## Tuning the minimum direct gap of BeCdSeS (P3m1) by varying the biaxial strain in the (0001) plane

This search looked for the biaxial strain in the (0001) plane that gave BeCdSeS (P3m1) a minimum direct gap of 0.93 eV, within 0.02 eV. The minimum direct gap was calculated with PBEsol, using VASP 6.6.1. Because runs were possible at -2.25, -1.5, -0.75 and 0 % only, the search was restricted to this set of settings.

A first run was made at 0 %. It gave 1.01 eV.

Since the first run had been at the end of the available settings and its value was too high, the remaining candidates all lay on one side. Running -1.5 % next gave 0.82 eV.

A linear estimate from the last two runs put the target at about -0.63 %. The closest setting available was -0.75 %, and the run there gave 0.92 eV.

This was within the tolerance of the target, so the search ended.

Every calculation mentioned so far is shown in the table below, listed in the order in which it was run.

```
strain (%)  minimum direct gap (eV)
0                              1.01
-1.5                           0.82
-0.75                          0.92
```